Biaxial strain in the (111) plane needed for a chosen in-plane stress in MgAg (CsCl type)

Goal: find the biaxial strain in the (111) plane that gives MgAg (CsCl type) an in-plane stress of −2.9 GPa, to within 0.3 GPa. Each run is a PBEsol calculation in VASP. Calculations exist for -1.5, -0.75, +0.75 and +1.5 % and for no other settings.

At +0.75 %, the first run gives 1.3 GPa. The current value is too high, and more stretching needs more tensile stress. We therefore try −1.5 % and get −2.8 GPa. The result meets the tolerance. We stop here.